For MgGeAs2 (I-42d), the question was which pressure would bring the density to 4.338 g/cm³, within 0.010 g/cm³. Runs with HSE06 in the unnamed plane-wave code were made to settle it. Only 0, 1.5, 3 and 4.5 GPa were open to calculation, so the answer had to be chosen from among these values.

Starting at 0 GPa, we found 4.144 g/cm³. At this stage the value was too low. It is known that pressure raises the density. The search therefore continued with 1.5 GPa, and the result was 4.245 g/cm³. According to a straight line through the two latest points, the target lay near 2.9 GPa. A run at 3 GPa, as close to this as possible, gave 4.338 g/cm³. This fell within the tolerance, so the search was complete after three runs.